**Setting the formation energy of CaCu5 (P6/mmm) by varying the share of Cu replaced by Pt**

For CaCu5 (P6/mmm), we look for the share of Cu replaced by Pt that brings the formation energy to −0.111 eV/atom, within 0.020 eV/atom. The runs are done with r2SCAN in GPAW 26.7.0. Runs can only be done at 0, 20, 60, 80 and 100 %. Nothing in between is available.

At 80 %, the first calculation yields −0.534 eV/atom.
The first value lies below the target. Which way to move is not yet known, so a second run follows at 100 %, with −0.573 eV/atom.
The value moved away from the target. Turning to the other side, at 60 %, gives −0.499 eV/atom.
The value moved toward the target without reaching it. Going further, to 0 %, gives −0.116 eV/atom.
This meets the tolerance, which ends the search after four runs.